Progress report: biaxial strain in the (001) plane and the volume per atom of Si7Ge3 (Imm2)

For Si7Ge3 (Imm2), I want to know at which biaxial strain in the (001) plane the volume per atom equals 20.351 Å³ to within 0.050 Å³. I run UPET with PET-OMAD-S at a series of settings to find out. I have set up calculations at -1.5, 0, +1.5 and +3 % only. Settings between these values are not possible.

My first calculation was at +1.5 %. The result is 21.039 Å³.
The value so far was too high. Since stretching a crystal usually gives it more volume, I moved to -1.5 %, on the side this points to, and obtained 20.369 Å³.
Since this is within the tolerance, no further runs were needed.